## The biaxial strain in the (001) plane at which Si7C (P-43m) attains a specified mean nearest-neighbour distance

The aim is to find the biaxial strain in the (001) plane at which Si7C (P-43m) attains a mean nearest-neighbour distance of 2.0696 Å (tolerance 0.0010 Å). Calculations with Tersoff in LAMMPS 22 Jul 2025 are used to answer this. The runs were restricted to -4.5, -3, -1.5 and 0 %, and no other settings can be evaluated.

At 0 %, the initial calculation yields 2.0796 Å. At this stage the result is too high. It is known that stretching a crystal usually moves its atoms apart. The search therefore moves to -3 %, where the value is 2.0595 Å. On a linear estimate from the last two runs, about -1.5 % is required. The run at -1.5 %, closest to this, gives 2.0692 Å. The value is sufficiently close to the target of 2.0696 Å, and the search is complete after three runs.